Question: what biaxial strain in the (010) plane gives LiFePd2O4 (C2/m) a mean nearest-neighbour distance of 1.970 Å, within 0.002 Å? Runs at several settings with PET-OMat-S in UPET answer it. Only the following settings can be run: 0, +1, +2 and +3 %.

At 0 % the result is 1.936 Å. The value so far is too low. Since stretching a crystal usually moves its atoms apart, the next setting should lie on the side that corrects this, so the next run uses +1 %. It gives 1.946 Å. A straight line through the last two runs reaches the target at about +3.4 %. The nearest available setting is +3 %, which gives 1.969 Å. Since this lies within the tolerance, the setting is accepted and the search ends.